Calculations with r2SCAN+D3(BJ), run in VASP 6.6.1, were set up to find the share of Se replaced by S at which the density of HfPt2TeSe5 (Cm) reached 7.388 g/cm³, give or take 0.060 g/cm³. Only a fixed set of settings was available for the simulations: 0, 40, 60, 80 and 100 %.

A first calculation at 40 % yielded 8.086 g/cm³. The value was above the target, but one run gave no direction, so the next was made at 0 %, giving 8.490 g/cm³.

Moving away from the target prompted a turn to 60 %, giving 7.826 g/cm³. A linear estimate from the last two runs put the target near 100 %, so the run was made at 100 %, the closest setting available. It gave 7.365 g/cm³. This result fell within the tolerance, so no further runs were needed. In all, the search took four runs.

Each run mentioned above is listed here in the order in which it was done.

```
share replaced (%)  density (g/cm³)
40                            8.086
0                             8.490
60                            7.826
100                           7.365
```